The aim here is to find the share of Te replaced by P at which LaTe (rock salt) has a Young's modulus of 83 GPa, give or take 2 GPa, using calculations with PBEsol in VASP 6.6.1. Any answer has to come from a short list, since runs are available at 25, 50, 75 and 100 % and nowhere in between.

We begin at 50 %, which yields 97 GPa. Too high, then. Since one result says nothing about the direction of change, a further run follows at 100 %, producing 114 GPa. A linear estimate from the last two runs points to roughly 9 %, so the next run is at 25 %, the nearest available, giving 82 GPa. Close enough to the target of 83 GPa, that result ends the search.